Which of 10 crystals that contain indium reaches a formation energy of -0.4235 eV/atom, within 0.0600 eV/atom? Candidates are calculated one after another with LDA in CP2K 2026.2. For each candidate, the volume per atom is available from earlier calculations. The values are as follows.

```
candidate,structure,volume per atom (Å³)
In2BrN,P-6m2,24.69
In4C3,R-3m,16.39
Al2InSb2As,Cm,27.82
GaInBiP,Pmm2,27.42
In2S3,R-3m,21.24
GaInO3,R32,11.02
Y2InN3,P-3m1,13.41
Al2InSbP2,I-4m2,24.18
InGeSb3Te7,P3m1,29.93
Sc2AlInN4,R-3m,10.58
```

For crystals that contain indium, earlier results link a larger volume per atom to a higher formation energy in most cases. This trend guides which candidate comes next. The first candidate is In2BrN, with a formation energy of -0.1869 eV/atom. To bring the value down, In2S3 (volume per atom 21.24 Å³, so smaller) is tried: -0.6880 eV/atom. A straight-line estimate gives a volume per atom of about 23.06 Å³. Of the remaining candidates, Al2InSbP2 at 24.18 Å³ is nearest. Result: -0.3107 eV/atom. The search rule, applied to the data collected, narrows the required volume per atom to between 21.24 Å³ and 24.18 Å³. None of the candidates still untested lies inside these limits. Al2InSbP2 came closest, with -0.3107 eV/atom. The search is therefore stopped without a crystal that meets the target of -0.4235 eV/atom.